TaNbN2 (P-6m2): which share of N replaced by C gives a density of states near the Fermi level of 0.38 states/eV per atom, to within 0.01 states/eV per atom? Calculations with PBEsol in VASP should answer this. The available settings are 0, 25, 50, 75 and 100 %. No runs are possible between or beyond them.

Run 1, at 100 %, gives 0.42 states/eV per atom. An end setting was used first and its value is too high. Only one side is left to search, and 50 % comes next, with 0.38 states/eV per atom. This is close enough to 0.38 states/eV per atom, so the search ends here, after two runs.